PBEsol calculations with VASP 6.6.1 locate the strain along [001] under uniaxial stress giving Si2SnO6 (C2) a volume per atom of 14.303 Å³ (tolerance 0.010 Å³). The accessible settings are restricted to -2, -1, 0, +1 and +2 %.

We begin at 0 % and obtain 14.150 Å³. The value is too low. Since stretching a crystal usually gives it more volume, the next setting is +1 %, which gives 14.224 Å³. A straight line through the last two runs reaches the target at about +2.1 %. The nearest available setting, +2 %, gives 14.299 Å³. With this result within tolerance, the search for 14.303 Å³ ends.